## Step by step: choosing the thickness of a film with (0001) faces for a wanted band gap in SiO2 (P3_221)

In this example we wanted to know at which thickness of a film with (0001) faces the band gap of SiO2 (P3_221) reached 3.48 eV, within 0.01 eV. We answered this with PBEsol calculations in VASP. We could only run calculations at 5.4, 7.3, 9.1 and 10.9 Å, so we limited the search to these settings.

We began with a run at 7.3 Å, which gave 3.58 eV. The value was above the target, but a single run did not show the direction to move in. We tried 9.1 Å next and got 3.67 eV.

That step took us away from the target. We went the other way, to 5.4 Å, and got 3.48 eV. That result fell within the tolerance of the target, and we ended the search after three runs.